Which pressure gives ZnO (wurtzite) an elastic constant C13 of 174.2 GPa? A result within 3.0 GPa counts as a hit. Runs are made with PBEsol in Quantum ESPRESSO 7.5. Only a fixed set of settings is available. These are 0, 4, 8 and 12 GPa.

The first setting tried is 0 GPa. It yields 112.0 GPa. The first run was made at an extreme setting. Its result was too low. That leaves only the settings on one side. The next choice is 8 GPa, which gives 152.4 GPa. The last two runs give a linear estimate of about 12.3 GPa. The nearest available setting is 12 GPa. There we get 172.3 GPa. The value lies within the tolerance. We stop after three runs.